### Finding the pressure that gives NbW (Cmmm) a chosen mean nearest-neighbour distance

Using SCAN in VASP 6.6.1, we look for the pressure at which NbW (Cmmm) has a mean nearest-neighbour distance of 2.7383 Å, give or take 0.0020 Å. In this workflow the setting can take the values 0, 3, 6, 9 and 12 GPa and nothing in between.

The search begins with a run at 0 GPa, which gives 2.7697 Å. The current value is too high. Since pressure usually brings the atoms closer together, the next setting has to lie on the side that corrects this, which is 6 GPa. It gives 2.7484 Å. A straight line through the last two runs reaches the target at about 8.8 GPa. The nearest setting available is 9 GPa, which gives 2.7392 Å. With that, the target is reached within the tolerance and the workflow stops.